# Which of the crystals that contain calcium has the wanted formation energy

Here the question is which of 10 crystals that contain calcium gives a formation energy of -1.60 eV/atom. A deviation of 0.10 eV/atom is allowed. The formation energy is calculated candidate by candidate, using MACE-MPA-0 in MACE.

Each candidate's mean nearest-neighbour distance comes from an earlier calculation. The table gathers these values.

```
candidate    structure  mean nearest-neighbour distance (Å)
Ca3Ag8           Im-3m                                2.915
CaAl8InCo2        Cmmm                                2.535
Ca2TaInO6         I4/m                                2.105
Ba3CaRu2O9       P-3m1                                2.170
CaHgGeSe3          P-6                                2.654
Ca3Ag3SbAsP        P-6                                2.854
CaAlGe           P-6m2                                2.732
Ca2IN             R-3m                                2.709
Ca5ZnO6           Amm2                                2.224
CaSc2Si2O8       P-3c1                                1.749
```

Earlier results for crystals that contain calcium show a trend. Those with a larger mean nearest-neighbour distance mostly have a higher formation energy. This guides the choice.

CaAl8InCo2 is calculated first. The result is -0.29 eV/atom. Too high. The next candidate needs a smaller mean nearest-neighbour distance. That is Ca2TaInO6, at 2.105 Å. Its result is -2.80 eV/atom. The last two results define a straight line. That line meets the target at a mean nearest-neighbour distance near 2.311 Å. So Ca5ZnO6 is next, at 2.224 Å. It yields -2.74 eV/atom. In all, three runs were made. None of them gave the wanted crystal. By the rule that guided the search, its mean nearest-neighbour distance should be between 2.224 Å and 2.535 Å. No untried candidate has a mean nearest-neighbour distance in that range. The closest value, -2.74 eV/atom, was found for Ca5ZnO6.